### Screening of crystals that contain aluminium for a target band gap

This section searches 13 crystals that contain aluminium for one with a band gap of 7.223 eV to within 0.200 eV, calculating the band gap of each candidate in turn with GLLB-SC in GPAW 26.7.0. All structures had been relaxed with LDA before these calculations.

Known mean atomic mass of the candidates:

```
candidate	mean atomic mass (u)
Al2InSb3 (I-4m2)	89.0
ScAl2BiO6 (I-42m)	40.4
Al2CS (R3m)	24.5
GaAlN2 (Pmc2_1)	31.2
Al2GaInO6 (Cm)	33.5
Al3GaSbAs3 (Cm)	62.1
Al2O3 (C2/m)	20.4
AlB5N6 (Cm)	13.8
GaAlAs2 (P-4m2)	61.6
AlInAsP (R3m)	61.9
GaAlAs2 (Cm)	61.6
NbAlO4 (Cmmm)	30.6
AlGaIn2P4 (Pmm2)	56.3
```

Trend for crystals that contain aluminium from earlier results: higher mean atomic mass, mostly smaller band gap. The search follows this trend.

First, AlInAsP is calculated, giving 2.413 eV.

The result is too low. AlB5N6, with a lower mean atomic mass of 13.8 u, follows and gives 7.310 eV.

This crystal satisfies the tolerance for the target value 7.223 eV, which ends the search after two runs.